This study identifies, by calculation, the share of Hf replaced by Zr required for the mean nearest-neighbour distance of Hf2VRe3 (P6_3/mmc) to equal 2.7232 Å within 0.0010 Å. All runs use SevenNet-l3i5 as implemented in SevenNet 0.13.0. The search is restricted to the discrete settings 0, 25, 50, 75 and 100 %.

Starting at 50 %, we obtain 2.7315 Å. The value so far is above the target. To establish the direction of change, a second run is made at 25 %, returning 2.7225 Å. The target is reproduced within the tolerance, and the search terminates at this point.